At what biaxial strain in the (100) plane does Ge5SnN8 (Pm) have an in-plane stress of 3.21 GPa, to within 0.30 GPa? I find out with calculations in the unnamed plane-wave code, using r2SCAN. Only the settings -1, -0.5, +0.5 and +1 % are open to calculation.

The run at −0.5 % comes first and gives −1.55 GPa. With the value too low at this point, I use the fact that more stretching needs more tensile stress. Accordingly I run +0.5 % next, which gives 1.56 GPa. Drawing a straight line through the two latest results, I expect the target at roughly +1.03 %. The nearest setting I can use is +1 %. It gives 3.08 GPa. This result lies close enough to 3.21 GPa, and the search ends after three runs.